Worked example: the biaxial strain in the (0001) plane at which Al5GaN6 (P3m1) reaches a given mean nearest-neighbour distance

The task is to find the biaxial strain in the (0001) plane at which Al5GaN6 (P3m1) has a mean nearest-neighbour distance of 1.8493 Å, within 0.0020 Å. Each trial is a PET-OMat-S+D3(BJ) calculation in UPET. The calculations can be carried out only at the following settings: -4.5, -3, -1.5 and 0 %.

At 0 % the calculation gives 1.8971 Å. Our value is too high at this stage. Since stretching a crystal usually moves its atoms apart, the next setting to try is -1.5 %, and it gives 1.8804 Å.

A linear estimate from the last two runs puts the target at roughly -4.3 %. The nearest setting we can use is -4.5 %, and there the result is 1.8497 Å. This lies within the tolerance, so we are finished after three runs.